**A target band gap among crystals that contain oxygen**

Using LDA in Elk, we work through 15 crystals that contain oxygen, one at a time, in search of a band gap of 0.767 eV within 0.080 eV. We use crystal structures that were relaxed beforehand with rev-vdW-DF2. For all candidates, the mean atomic mass is known in advance, as the following table shows.

```
candidate,mean atomic mass (u)
LiGaO2 (P4mm),27.17
GeSnO2 (P4mm),55.83
LiAsO2 (P4mm),28.46
LiInO2 (P4/mmm),38.44
LiSbO2 (P4mm),40.17
PbO (Pbcm),111.60
LiBiO2 (P4mm),61.98
SnO (Pmn2_1),67.35
LiPO2 (P4mm),17.48
MgSnO2 (P4mm),43.75
BaO (P4/nmm),76.66
PbO (P4/nmm),111.60
ZnO (P4_2/mnm),40.69
WO2 (P6_3/mmc),71.95
NiO (I4/mmm),37.35
```

For crystals that contain oxygen, earlier results link a higher mean atomic mass to a mostly larger band gap, and the search relies on this link. We calculate WO2 first and obtain 1.032 eV. The value exceeds the target, so we move to LiBiO2, whose mean atomic mass of 61.98 u is lower. It gives 1.513 eV. The rule of thumb fails for LiBiO2, whose result moves away from the target. Other factors besides the mean atomic mass play a part. Since the result is too high, the next candidate has a lower mean atomic mass. We choose LiInO2 (38.44 u) and obtain 0.000 eV. A straight line through the last two results crosses the target at a mean atomic mass near 50.37 u. We therefore calculate GeSnO2, whose mean atomic mass of 55.83 u is closest, and get 0.718 eV. With this value within the tolerance, the search has found its crystal after four runs.